Which of 11 crystals of space group P-3m1 has an effective electron mass of 0.378 mₑ, within 0.020 mₑ? We answer this by calculating the effective electron mass of one candidate after another with PBE+D3(BJ) in Quantum ESPRESSO.

Earlier calculations provide the minimum direct gap of each candidate, listed as follows.

```
candidate  minimum direct gap (eV)
GaInSe2                      0.412
Sb2S3                        0.352
CaH2O2                       4.315
Li2MgO2                      5.286
Sn2Se3S                      0.854
Ca2NF                        1.768
MgB2Br8                      2.154
ZnH2O2                       2.762
AlBN2                        2.143
MgB2Cl8                      3.496
MgB2I8                       0.911
```

The choice of candidates follows a trend from earlier results for crystals of space group P-3m1: a larger minimum direct gap mostly comes with a larger effective electron mass. AlBN2 is calculated first and gives an effective electron mass of 0.867 mₑ. The value is too high. We therefore turn to Sb2S3, whose minimum direct gap is smaller at 0.352 eV, and obtain 0.209 mₑ. Linear estimation from the last two results points to a minimum direct gap of about 0.812 eV. We take Sn2Se3S, whose minimum direct gap of 0.854 eV is the closest available, and obtain 0.285 mₑ. Drawing a straight line through the last two points gives a minimum direct gap of about 1.468 eV for the target. Ca2NF, with 1.768 eV, is the nearest of those left and gives 0.377 mₑ. Ca2NF meets the target with 0.377 mₑ, after four runs.